The target here is a band gap of 2.01 eV for KTi2BiO6 (P4/mmm), accepted within 0.01 eV. Runs at different values of the pressure are calculated with PBE in FLEUR until one meets it. The crystal structures used here were relaxed beforehand with PBEsol. Calculations are possible at 0, 2.5, 5 and 10 GPa. Settings in between these values are not covered.

The first run, at 0 GPa, gives 1.89 eV. With the first run at the edge of the available settings already too low, the search can only continue in one direction. It proceeds to 2.5 GPa, where the result is 1.92 eV. From the last two runs, a linear estimate puts the target at about 10.0 GPa. The run is made at 10 GPa, the nearest available setting, and gives 2.01 eV. This result is within the tolerance, so the search ends here.

The table below lists every run described above, in the order in which it was made.

```
pressure (GPa)	band gap (eV)
0	1.89
2.5	1.92
10	2.01
```